# A chosen band gap sought among crystals of three elements

The question was which of 12 crystals of three elements has a band gap of 1.370 eV, within 0.200 eV. The band gap was calculated with PBE0 in VASP 6.6.1, for one candidate at a time. The calculations were done on structures that had previously been relaxed with PBEsol. The following table lists the mean atomic mass of each candidate, as already known:

| candidate | structure | mean atomic mass (u) |
|---|---|---|
| LaAlO3 | I4/mcm | 42.8 |
| LuAsO4 | I4_1/amd | 52.3 |
| NaIF2 | R-3m | 47.0 |
| KIF2 | R-3m | 51.0 |
| YCuTe2 | P3m1 | 101.9 |
| GeSnO3 | cubic perovskite | 47.9 |
| Si3Ge3N8 | R3 | 29.6 |
| TiSiO4 | Pmmm | 23.3 |
| Al2BiAs | P3m1 | 84.5 |
| Ru2TeSe3 | P2_1 | 94.4 |
| Sr3BiN | Pm-3m | 97.2 |
| In4SbAs3 | P3m1 | 100.7 |

Earlier results for crystals of three elements show that those with a higher mean atomic mass mostly have a smaller band gap, and this was used to guide the choice of candidates. A value of 0.590 eV was obtained for In4SbAs3, the first candidate. Too low, so the search moved to a lower mean atomic mass, choosing Ru2TeSe3 at 94.4 u. It gave 1.622 eV. By a linear estimate through the last two results, the target lies at a mean atomic mass of about 95.9 u. Among the remaining candidates, Sr3BiN is closest, at 97.2 u, and gave 1.506 eV. With this value the target of 1.370 eV is reached within the tolerance, and this crystal was taken as the answer after three runs.